## Finding a crystal with a set minimum direct gap among crystals that contain zinc

Our task is to find, among 11 crystals that contain zinc, a crystal whose minimum direct gap is 2.51 eV, within 0.10 eV. Each candidate is calculated in turn with B3LYP, using VASP. Before these calculations, the structures were relaxed with a different method, PBE. The table below lists the mean atomic mass of each candidate, which is already known.

| candidate | structure | mean atomic mass (u) |
|---|---|---|
| ZnCd3Te4 | P-43m | 114 |
| ZnPbS2 | P3m1 | 84 |
| ZnCdO2 | Pmc2_1 | 52 |
| MgZnF4 | Cmmm | 28 |
| Zn4SnS5 | I-4m2 | 54 |
| Zn2TeSe | R3m | 84 |
| CdZnS2 | P3m1 | 60 |
| Zn2GeSnO6 | R3 | 42 |
| MgZnW2O8 | P2 | 49 |
| ZnHgS2 | P3m1 | 83 |
| Zn4HgS5 | I-4m2 | 62 |

For crystals that contain zinc, earlier results suggest that mean atomic mass and minimum direct gap mostly move in opposite directions. A candidate with a higher mean atomic mass is therefore likely to have a smaller minimum direct gap, and we choose accordingly.

First we calculate CdZnS2 and find 2.74 eV.

Since we are above the target, we choose a crystal with a higher mean atomic mass. ZnHgS2, at 83 u, gives 1.68 eV.

Joining the last two results by a straight line, we expect the target at a mean atomic mass near 65 u. The closest remaining candidate is Zn4HgS5 (62 u), which gives 2.53 eV.

This value is within the tolerance, so this crystal is the one we wanted.